Which of 11 crystals that contain cobalt has a shear modulus of 79.6 GPa, within 2.0 GPa? The shear modulus is calculated with MACE-MPA-0 in MACE 0.3.16, one candidate at a time. Values of the volume per atom for all candidates were available from earlier calculations and are collected below.

| candidate | volume per atom (Å³) |
|---|---|
| TiTaAl4Co6 (Pmm2) | 12.384 |
| CoPtSi4 (I4_1/amd) | 14.571 |
| Co3PdSi4 (R3) | 11.531 |
| Zr4CoCu (I422) | 18.828 |
| AlCoGe (Imma) | 14.851 |
| Co4PtGe (P-6m2) | 12.453 |
| Co2PdPt (P2_1/m) | 13.531 |
| Al2CoRh (P4/mmm) | 12.597 |
| Al4CoNi3Si4 (Cm) | 14.010 |
| FeCo2Ni4Au (Pmm2) | 12.032 |
| Al2CoPt (P3m1) | 14.258 |

For crystals that contain cobalt, earlier results indicate that the shear modulus is mostly lower where the volume per atom is larger. The choice of candidates follows this.

The first candidate is Co3PdSi4, with a shear modulus of 90.1 GPa. Above the target, the search moves to a larger volume per atom and takes Co4PtGe (12.453 Å³). This gives 50.0 GPa. A straight line through the last two results puts the target at a volume per atom of about 11.772 Å³. Of the remaining candidates, FeCo2Ni4Au comes nearest (12.032 Å³) and gives 85.7 GPa. This lies above the target. With its larger volume per atom of 12.384 Å³, TiTaAl4Co6 is calculated next and gives 79.2 GPa. With a result inside the tolerance, this is the crystal sought, found after four runs.